**Biaxial strain in the (0001) plane as a control on the density of states near the Fermi level of Zr4Ge3Sn (P3m1)**

Using PBE in GPAW, we look for the biaxial strain in the (0001) plane that brings the density of states near the Fermi level of Zr4Ge3Sn (P3m1) to 0.70 states/eV per atom, within 0.01 states/eV per atom. The calculations start from crystal structures that PBEsol has already relaxed. The answer has to come from a fixed set of settings, because runs are possible only at -1.2, 0, +1.2 and +2.4 %.

A first calculation at 0 % gives 0.64 states/eV per atom. We fall short of the target, but one point does not tell us which way to move. A second run at −1.2 % gives 0.61 states/eV per atom. We fit a straight line to the last two runs and read off about +2.4 %. The run at +2.4 %, nearest to that, gives 0.70 states/eV per atom. With this value inside the tolerance, the search is complete after three runs.